### Protocol: setting the mean nearest-neighbour distance of Cu2ZnSnSe4 (I-42m) through the pressure

We look for the pressure that brings the mean nearest-neighbour distance of Cu2ZnSnSe4 (I-42m) to 2.415 Å within 0.004 Å, calculating with MACE-MPA-0 in MACE 0.3.16. Within this protocol, a run can be made at each of 0, 2, 4, 6 and 8 GPa, and at no setting outside this list.

At 2 GPa, the starting point, the calculation gives 2.437 Å.

The value so far is too high. Since pressure usually brings the atoms closer together, the next run moves to 4 GPa, which gives 2.414 Å.

With this the target of 2.415 Å is met within the tolerance, and the search is complete.